**Finding the pressure that gives Mg3Zn2Cd3S8 (C2/m) a chosen density**

We seek the pressure at which Mg3Zn2Cd3S8 (C2/m) has a density of 4.612 g/cm³, to within 0.010 g/cm³, and determine it with vdW-DF-cx calculations in SIESTA 5.4.2. We are restricted to the settings 0, 1.5, 3, 4.5 and 6 GPa, since these are the only ones for which calculations can be run.

Starting at 0 GPa, we find 4.529 g/cm³. The value so far is too low. Since pressure raises the density, the next setting lies on the side that corrects this, and it is 3 GPa. It gives 4.684 g/cm³. A straight line through the last two runs reaches the target at about 1.6 GPa. The nearest setting available is 1.5 GPa, which gives 4.608 g/cm³. That is within the tolerance, and the search stops here.